### Matching a required electronic permittivity within a set of crystals that contain selenium

The objective was an electronic permittivity of 3.921, within 0.100, from one of 15 crystals that contain selenium. Candidates were calculated one after another in the unnamed code with r2SCAN.

Values of minimum direct gap for all candidates, taken from previous calculations, were as follows.

| candidate | minimum direct gap (eV) |
|---|---|
| Mg2Cd2Te3Se (C2) | 2.0 |
| BaNa2SiSe4 (I-42m) | 2.7 |
| BeCd2Se2S (I-4m2) | 1.7 |
| Mg8Se3S5 (P3m1) | 3.4 |
| Na3Y3Se5S (Cm) | 2.8 |
| GaCuSiSe4 (I-4) | 1.9 |
| Mg2PbTe2Se (Cm) | 1.8 |
| AlGaCdSe4 (I-4) | 2.4 |
| MgCu2SiSe3S (Cm) | 1.5 |
| AlAgSe2 (I-42d) | 1.8 |
| Ba2CdSe2F2 (P-4m2) | 2.4 |
| Mg2SeS (I-42d) | 3.6 |
| LiGaSeS (I2_12_12_1) | 3.1 |
| NbCu3Se4 (P-43m) | 2.0 |
| CuBSe2 (I-42d) | 1.7 |

The candidates were ordered using a trend found in earlier results for crystals that contain selenium: those with a larger minimum direct gap mostly had a lower electronic permittivity. The search started with LiGaSeS, which gave 4.967. To bring the value down, a larger minimum direct gap was needed. Mg2SeS, at 3.6 eV, was calculated and returned 4.015. This crystal matched the requirement, and the search ended after two runs.